## Finding a crystal with a wanted ionisation energy among films with (010) faces

I searched 13 films with (010) faces for an ionisation energy of 7.1 eV, allowing 0.1 eV. The calculations were made with revTPSS in VASP, one candidate after another. The structures were not relaxed in these calculations but had been relaxed with r2SCAN before.

The table below lists the band gap of each candidate, as known from earlier calculations.

| candidate | crystal structure | film | band gap (eV) |
|---|---|---|---|
| Sc3AlInN5(010) | Imm2 | 6.7 Å | 1.0 |
| Al2GaAs2P(010) | Imm2 | 17.8 Å | 1.0 |
| V2O5(010) | Pmmn | 17.5 Å | 1.1 |
| Mg3SnPb2Se6(010) | C2/m | 18.5 Å | 0.5 |
| ZrHfO4(010) | Pc | 10.5 Å | 4.2 |
| KClO3(010) | P2_1/m | 5.6 Å | 5.9 |
| Cd3Se2S(010) | Cmc2_1 | 11.0 Å | 1.4 |
| ScTaO4(010) | P-1 | 5.1 Å | 2.7 |
| PbTe(010) | NiAs type | 15.5 Å | 0.5 |
| PbF2(010) | Pnma | 7.7 Å | 4.6 |
| In3AsP2(010) | Imm2 | 18.9 Å | 0.8 |
| Sr2PdO3(010) | Immm | 8.0 Å | 0.2 |
| Al2InSb2As(010) | Cm | 8.7 Å | 0.9 |

Earlier results for films with (010) faces show that those with a larger band gap mostly have a higher ionisation energy. I used this to guide the choice of candidates. The first calculation, for Al2InSb2As(010), gave 4.9 eV. Since this falls short of the target, I turned to a crystal with a larger band gap, namely ZrHfO4(010) (4.2 eV), and obtained 7.1 eV. This crystal is therefore the one sought, found after two runs.